To find a minimum direct gap of 6.565 eV within 0.200 eV among 10 crystals of space group R32 that contain oxygen, the candidates are calculated one by one with G0W0@PBE in VASP. The crystal structures used in these calculations had previously been relaxed with PBE.

The mean atomic mass of each candidate is already known and is listed below.

```
candidate   mean atomic mass (u)
NaBe2BO3F2                  15.3
YTlO3                       68.3
AlInO3                      38.0
LaYAl2O6                    37.8
AlGaO3                      28.9
KBe2BO3F2                   17.1
CsBe2BO3F2                  27.5
YAlO3                       32.8
ZnSiO3                      28.3
RbBe2BO3F2                  22.3
```

Within crystals of space group R32 that contain oxygen, earlier results link a higher mean atomic mass to a smaller value of minimum direct gap in most cases. The candidates are chosen accordingly.

For ZnSiO3, the first candidate, the calculation gives 5.606 eV.

This result is too low, so the next candidate has a lower mean atomic mass: KBe2BO3F2, with 17.1 u. It gives 9.029 eV.

From a linear estimate, the target corresponds to a mean atomic mass of about 25.2 u. The search continues with CsBe2BO3F2, whose mean atomic mass of 27.5 u is nearest, and obtains 8.714 eV.

After three runs, the search is closed without a result. The rule used to guide it, combined with the values found, requires a mean atomic mass between 27.5 u and 28.3 u, and none of the candidates not yet tried lies in that range. Of the crystals computed, ZnSiO3 came closest, with 5.606 eV.